Finding the share of Sn replaced by Hf that gives Si2GeSn3N8 (Pm) a wanted effective electron mass

The question here concerns Si2GeSn3N8 (Pm): what share of Sn replaced by Hf brings its effective electron mass to 0.273 mₑ, give or take 0.007 mₑ? Calculations with GLLB-SC, carried out in GPAW, provide the answer. Before these calculations, the crystal structures had been relaxed with a different method, namely PBEsol. Runs can be made at 0, 33.3, 66.7 and 100 %, but not at values in between or beyond these.

A first calculation at 66.7 % returns 0.382 mₑ. So far the value is above the target. To learn which way to go, we make a second run at 0 %, and it returns 0.270 mₑ.

The result is close enough to the target value of 0.273 mₑ to fall within the tolerance, and the search is complete after two runs. If we interpolate between the calculated points, the value of exactly 0.273 mₑ corresponds to roughly 1.8 %.